We look for a crystal with a change in volume per atom of 1.29 %, give or take 0.20 %, among 12 lead-doped crystals. The change in volume per atom is computed for one candidate after another, with PBEsol in the unnamed plane-wave code. Below is the distance to the site's neighbours of each candidate, as found in earlier calculations.

<table>
<tr><th>candidate</th><th>crystal structure</th><th>defect</th><th>mean distance to neighbours (Å)</th></tr>
<tr><td>In5P3N2</td><td>R3m</td><td>Pb-doped, cell of 30 atoms</td><td>2.223</td></tr>
<tr><td>Ba2In2O5</td><td>Ima2</td><td>Pb-doped, cell of 36 atoms</td><td>2.275</td></tr>
<tr><td>SiO2</td><td>rutile</td><td>Pb-doped, cell of 48 atoms</td><td>2.046</td></tr>
<tr><td>In3AgP2Te2</td><td>P-4m2</td><td>Pb-doped, cell of 32 atoms</td><td>2.844</td></tr>
<tr><td>Sc3AlN4</td><td>R-3m</td><td>Pb-doped, cell of 32 atoms</td><td>2.285</td></tr>
<tr><td>ZnIn2Se4</td><td>I-4</td><td>Pb-doped, −1% biaxial strain in the (001) plane, cell of 35 atoms</td><td>2.794</td></tr>
<tr><td>MgPt5P</td><td>P4/mmm</td><td>Pb-doped, cell of 28 atoms</td><td>2.857</td></tr>
<tr><td>ZrTiSn2</td><td>Pmn2_1</td><td>Pb-doped, cell of 32 atoms</td><td>3.029</td></tr>
<tr><td>Ge2BiSbTe5</td><td>Cm</td><td>Pb-doped, cell of 36 atoms</td><td>3.150</td></tr>
<tr><td>TiNiBi2S6</td><td>R3</td><td>Pb-doped, cell of 40 atoms</td><td>2.865</td></tr>
<tr><td>CdP2</td><td>Pna2_1</td><td>Pb-doped, cell of 24 atoms</td><td>2.586</td></tr>
<tr><td>NaIn2TlC2</td><td>P-6m2</td><td>Pb-doped, cell of 24 atoms</td><td>3.554</td></tr>
</table>

Past results for lead-doped crystals point the way: a larger distance to the site's neighbours has mostly come with a smaller change in volume per atom, and the choice follows from that. Our first calculation is for Pb-doped ZrTiSn2 and gives 0.46 %. Too low a value calls for a smaller distance to the site's neighbours. The candidate Pb-doped In3AgP2Te2, with 2.844 Å, is calculated next and gives 1.17 %. So this is the one, and no further candidates need checking.